### Adjustment of biaxial strain in the (110) plane for a prescribed volume per atom of GaAlP2 (P-4m2)

At which biaxial strain in the (110) plane does the volume per atom of GaAlP2 (P-4m2) reach 21.84 Å³, within 0.04 Å³? This is determined by calculations with optB88-vdW in SIESTA. No settings other than 0, +1.2, +2.4 and +3.6 % were considered in the calculations.

The value obtained in the first run, at +3.6 %, is 22.08 Å³. The next run used +2.4 %, which gave 21.83 Å³. This setting was chosen on the side indicated by physics, since stretching a crystal usually gives it more volume and the preceding value was too high.

The deviation from the target is within the tolerance. The search was therefore closed. By interpolation between the runs, a value of exactly 21.84 Å³ corresponds to about +2.45 %.